Our goal here is a density of 6.246 g/cm³ for Sb2Te3 (R-3m), within 0.008 g/cm³. We vary the biaxial strain in the (0001) plane and calculate each setting with r2SCAN+D4 in VASP. The runs are limited to -1, 0, +1 and +2 %, and nothing in between.

We begin with 0 %, which gives 6.299 g/cm³. Right now we are too high. Here the physics helps: stretching a crystal usually lowers its density. That points us to +2 %, which gives 6.201 g/cm³.

A straight line through the last two runs hits the target at about +1.1 %. The nearest setting we can use is +1 %, and it gives 6.248 g/cm³. That falls inside the tolerance around the target, and we are done after three runs.